Let's find, for V3Pt (Pm-3n), the share of V replaced by Hf at which the lattice parameter a is 4.82 Å, allowing 0.01 Å either way. The calculations are done with r2SCAN in the unnamed plane-wave code. Before guessing, remember that the setting can only be 0, 4.17, 8.33 and 16.67 %, because those are the runs we are able to do.

The first run, at 0 %, gives 4.78 Å.
Look at where we started: an end of the range, and the value was already too low. Only one direction is left, so we go to 8.33 %, which gives 4.84 Å.
If the change were linear, the target would be at about 5.6 %. Nearest to that is 4.17 %, and the run there gives 4.81 Å.
Here the result is inside the tolerance, and the search is done after three runs.